## Pressure as a means of setting the minimum direct gap of AgCl (rock salt)

The aim is to identify the pressure for which AgCl (rock salt) exhibits a minimum direct gap of 3.273 eV within 0.020 eV. The calculations employ PBEsol as implemented in Elk. Calculations could be carried out only at 0, 2, 4 and 6 GPa.

A first calculation is made at 0 GPa, giving 3.058 eV. A result that is too low at the outermost setting leaves only one direction open. The subsequent run therefore used 4 GPa, for which the value was 3.271 eV. The value thus meets the target of 3.273 eV within the stated tolerance, and the search ends here after two runs.